This section searches 10 crystals of space group I-42d for an effective hole mass of 0.09 mₑ, within 0.02 mₑ. Calculations are done individually with the unnamed code, using r2SCAN.

Values of minimum direct gap for each candidate, from earlier calculations, are listed below.

| candidate | minimum direct gap (eV) |
|---|---|
| AlAuS2 | 1.27 |
| MgHgS2 | 1.70 |
| In2AsP | 0.54 |
| AlAuSe2 | 0.62 |
| Hf2InPt2Sb | 1.01 |
| BeGeN2 | 3.85 |
| AgInTe2 | 0.55 |
| AlAuTe2 | 0.73 |
| LiAlS2 | 4.03 |
| GaAuS2 | 0.36 |

Earlier results for crystals of space group I-42d show that those with a larger minimum direct gap mostly have a larger effective hole mass. This guides the choice of candidates. The first candidate is LiAlS2. Its effective hole mass comes out as 0.76 mₑ. The result exceeds the target. The next candidate has a smaller minimum direct gap: In2AsP (0.54 eV), which gives 0.10 mₑ. With 0.10 mₑ, In2AsP meets the target. No further candidates are calculated.